### Searching crystals of space group Fmm2 for a specified lattice parameter b

Which of 8 crystals of space group Fmm2 has a lattice parameter b of 8.42 Å, within 0.03 Å, is determined by calculating the lattice parameter b of one candidate at a time with vdW-DF3-opt2 in Quantum ESPRESSO. The mean atomic mass of each candidate is already known and is listed below.

| candidate | mean atomic mass (u) |
|---|---|
| Ti3MoSi2 | 49 |
| Ta3MoSi2 | 116 |
| ZrTa2MoSi2 | 101 |
| V3MoSi2 | 51 |
| GaCd2AgSe2S2 | 78 |
| BN | 12 |
| ZrHfTa2Si2 | 115 |
| Zr3MoSi2 | 71 |

Earlier results for crystals of space group Fmm2 show that those with a higher mean atomic mass mostly have a larger lattice parameter b. This guides the choice of candidates. The first candidate is ZrTa2MoSi2, with a calculated lattice parameter b of 8.78 Å. Since the value exceeds the target, the search moves to a lower mean atomic mass and takes GaCd2AgSe2S2 (78 u). Its result is 8.39 Å. This meets the target within the tolerance, and the crystal sought is thus identified.